Here the task is to find, among 14 crystals that contain lithium, a crystal whose maximum zone-centre phonon frequency without LO shift is 325.5 cm⁻¹, with a tolerance of 20.0 cm⁻¹. Each candidate is calculated separately with PET-MAD-S 1.6, running UPET.

For each candidate the volume per atom is already available from earlier calculations. I list them here.

\begin{tabular}{lrr}
\hline
candidate & structure & volume per atom (Å³) \\
\hline
LiInTe2 & P3m1 & 32.84 \\
BaLiAs & P-6m2 & 27.26 \\
Li3SbTe4 & Cmmm & 25.56 \\
SrLi4Se2Br2 & P4/mmm & 25.71 \\
LiBiO3 & P2\_1/c & 13.46 \\
Li6WGeS8 & P-42m & 26.75 \\
Li2Se & antifluorite & 17.86 \\
Li2TiWO6 & P4/m & 10.58 \\
Li4BrN & R-3m & 13.74 \\
Ba2Li2CS & P-6m2 & 21.83 \\
LiCrRu2 & Heusler & 12.18 \\
LiCuHBr & R3m & 16.66 \\
K2LiAs & P6\_3/mmc & 29.73 \\
Li3WCl6 & Fm-3m & 22.76 \\
\hline
\end{tabular}

I rely on a pattern seen earlier for crystals that contain lithium: those with a larger volume per atom mostly show a lower maximum zone-centre phonon frequency without LO shift.

For Li6WGeS8, the first candidate, I find 477.6 cm⁻¹.

Since the value lies above the target, I choose a crystal with a larger volume per atom. This is K2LiAs (29.73 Å³), which gives 272.5 cm⁻¹.

A straight line through the last two results puts the target at a volume per atom of about 28.96 Å³. Of the crystals left, BaLiAs comes nearest, at 27.26 Å³, and it gives 345.4 cm⁻¹.

This is close enough to the target of 325.5 cm⁻¹, so I stop here with this crystal after three runs.